### Biaxial strain in the (001) plane as a route to a target volume per atom in TiCrCo4 (F-43m)

Calculations with PBE in GPAW 26.7.0 are used to find the biaxial strain in the (001) plane at which TiCrCo4 (F-43m) has a volume per atom of 11.84 Å³. A deviation of up to 0.02 Å³ is accepted. The available settings are -2.25, -1.5, -0.75 and 0 %, and no others can be run.

The search starts at 0 %. The result is 12.16 Å³.

So far the result is too high. It is known that stretching a crystal usually gives it more volume. This points to -0.75 % as the next setting, which gives 12.04 Å³.

A straight line through the last two runs reaches the target at about -2.00 %. The nearest available setting is -2.25 %, which gives 11.84 Å³.

This is within the tolerance, and the search ends after three runs.

All runs are collected here in the order they were carried out.

| strain (%) | volume per atom (Å³) |
|---|---|
| 0 | 12.16 |
| -0.75 | 12.04 |
| -2.25 | 11.84 |